**Setting the biaxial strain in the (100) plane to obtain a given band gap for Si3GeO8 (C2/m)**

For Si3GeO8 (C2/m), we search for the biaxial strain in the (100) plane that gives a band gap of 3.37 eV, within 0.03 eV, using PBE as implemented in CP2K 2026.2. All crystal structures are relaxed beforehand with PBEsol. We compute this quantity only at -1, 0, +1 and +2 %.

The first run, at -1 %, gives 3.93 eV. The search starts at one end of the range, where the value turns out too high. The remaining settings all lie on one side, and the run with +1 % returns 3.55 eV. The straight line through the two most recent points crosses the target at roughly +1.9 %. Running at +2 %, as close as the settings allow, gives 3.37 eV. This result lies within the tolerance, and the search ends.